# Selection by ionisation energy within sheets that contain hafnium

The aim of this search is to find which of 8 sheets that contain hafnium has an ionisation energy of 6.572 eV, within 0.070 eV. The ionisation energy is calculated for one candidate at a time with r2SCAN in GPAW. Earlier calculations give the following values of the band gap for the candidates.

```
candidate   band gap (eV)
ZrHf2TiS8           1.137
HfO2                5.447
ZrHfSn2S8           1.683
HfSn3Se2S6          0.835
Hf4TiSe10           0.378
HfSn3S8             1.192
Hf4Te7S             0.215
Hf2TeSe2S           0.474
```

The choice among the candidates draws on earlier results for sheets that contain hafnium, in which those with a larger band gap mostly also have a higher ionisation energy.

The search started from Hf4TiSe10, for which the calculated ionisation energy is 5.702 eV.

The last result is too low, so a crystal with a larger band gap was taken next: HfSn3S8, with a band gap of 1.192 eV. It gave 6.974 eV.

The last two results, taken on a straight line, point to a band gap of approximately 0.935 eV. This is best matched among the remaining crystals by HfSn3Se2S6, with 0.835 eV. The result was 6.602 eV.

This identifies the crystal sought, and no further candidates need to be examined.